Among 11 crystals that contain gallium, we look for one whose minimum direct gap is 0.49 eV, give or take 0.10 eV, using AM05 in SIESTA to calculate one candidate after another. Before these calculations, the crystal structures were relaxed with PBE.

The following table lists the known mean atomic mass of each candidate.

\begin{tabular}{lrr}
\hline
candidate & structure & mean atomic mass (u) \\
\hline
Ga2O3 & R-3c & 37.5 \\
GaAl3N4 & Cm & 25.8 \\
AlGaIn2N4 & Cm & 47.8 \\
Al2GaBN4 & Pm & 23.8 \\
Al2GaSb3 & Imm2 & 81.5 \\
GaInN2 & P4/nmm & 53.1 \\
Ga3Fe & P4\_2/mnm & 66.3 \\
GaInP2 & P3m1 & 61.6 \\
Ga2S3 & Cc & 47.1 \\
AlGa4As5 & Cm & 68.0 \\
AlGaO3 & R3 & 28.9 \\
\hline
\end{tabular}

Earlier results for crystals that contain gallium show that those with a higher mean atomic mass mostly have a smaller minimum direct gap. This guides the choice of the next candidate.

Calculated first, GaAl3N4 yields a minimum direct gap of 3.43 eV. The value is above the target, so the next choice is Ga3Fe, with a higher mean atomic mass of 66.3 u, and it gives 0.64 eV. If the last two results are joined by a straight line, the target falls at a mean atomic mass of roughly 68.5 u. Of the remaining crystals, AlGa4As5 (68.0 u) is nearest, and it yields 0.48 eV. The value lies within the tolerance, which makes this crystal the answer to the search.